Finding the strain along [100] under uniaxial stress that gives BaSrTi2O6 (P4/mmm) a set transverse strain

Using the unnamed code with r2SCAN, we change the strain along [100] under uniaxial stress for BaSrTi2O6 (P4/mmm) until its transverse strain lies within 0.050 % of -0.521 %. Calculations are limited to the settings -2.4, -1.2, +1.2 and +2.4 %.

The run at -2.4 % comes first and returns 0.576 %.

The value so far is too high. Since a crystal that is stretched in one direction usually shrinks across it, the next setting is -1.2 %, which gives 0.280 %.

The linear estimate from the last two runs is about +2.0 %, so the next run is at +2.4 %, the closest available setting: -0.514 %.

The result is close enough to -0.521 %, and the search ends here.